## Selection among crystals that contain rhodium by Debye temperature

The aim is to find, among 12 crystals that contain rhodium, a crystal whose Debye temperature equals 389.9 K to within 10.0 K. Candidates are evaluated successively by LDA calculations with GPAW. For each candidate, the volume per atom has been determined in earlier calculations. These values are collected below.

```
candidate     structure  volume per atom (Å³)
Al2CuRh          P4/mmm                  12.8
Al3Rh             P-6m2                  14.9
ZrRhAs     half-Heusler                  18.0
Mg4AuRh3          Im-3m                  14.7
ScRhSe     half-Heusler                  17.7
NbCo2Rh          P4/mmm                  12.2
VRh3         Cu3Au type                  13.0
HfRhAs     half-Heusler                  17.8
NbRhIr2          P4/mmm                  14.2
TiTaRh6           Fm-3m                  13.7
TiRhSb     half-Heusler                  18.2
Au3Rh        Cu3Au type                  16.0
```

Earlier results for crystals that contain rhodium show that those with a larger volume per atom mostly have a lower Debye temperature. This tendency guides the choice of candidates.

Calculation of the Debye temperature of NbRhIr2, the first candidate, gives 479.4 K. With the result too high, Au3Rh is selected for its larger volume per atom (16.0 Å³). Its calculated value is 182.0 K. A straight line through the last two results places the target at a volume per atom of about 14.7 Å³. Among the remaining candidates, Mg4AuRh3 (14.7 Å³) comes closest and gives 363.1 K. Based on the results obtained so far and the rule guiding the search, the desired crystal would be expected to have a volume per atom between 14.2 Å³ and 14.7 Å³. None of the remaining candidates falls within this interval, so the search concludes without a match after three runs. The closest result was that of Mg4AuRh3, at 363.1 K.